Which of 14 crystals of space group P3m1 that contain carbon has a mean nearest-neighbour distance of 2.182 Å, within 0.010 Å? Calculations with SevenNet-l3i5 in SevenNet 0.13.0, one candidate at a time, can find out. The table below lists the mean atomic mass of each candidate, known beforehand.

| candidate | mean atomic mass (u) |
|---|---|
| CrMoCN | 43.49 |
| TaMoCN | 75.73 |
| HfTiC2 | 62.59 |
| HfSi3C4 | 38.85 |
| TaV2MoCN3 | 54.10 |
| SrZn2CO | 49.28 |
| Ti3NbAl2C2 | 39.31 |
| TaMoAsC | 90.96 |
| Si5SnPbC5 | 43.87 |
| HfTaC | 123.82 |
| ZrMo3CN3 | 54.14 |
| Tl2CO | 109.19 |
| TaNbVC3 | 60.14 |
| TaSi2C3 | 45.53 |

Guided by earlier results for crystals of space group P3m1 that contain carbon, the search relies on the finding that those with a higher mean atomic mass mostly show a larger mean nearest-neighbour distance.

The first candidate is HfTaC, and its mean nearest-neighbour distance comes out as 2.222 Å.

Above the target, then. Next in line is Tl2CO, chosen for its lower mean atomic mass of 109.19 u, and it gives 2.258 Å.

Against expectation, Tl2CO lands further from the target. Clearly mean atomic mass alone does not decide the outcome, and the search continues. Since the value is above the target, TaMoAsC follows, its mean atomic mass of 90.96 u being lower. It returns 2.306 Å.

The rule of thumb fails for TaMoAsC, whose result moves away from the target. Something besides mean atomic mass matters, so more candidates follow. Since the value is above the target, HfTiC2 follows, its mean atomic mass of 62.59 u being lower. It returns 2.176 Å.

This is the crystal the search was looking for, found after four runs.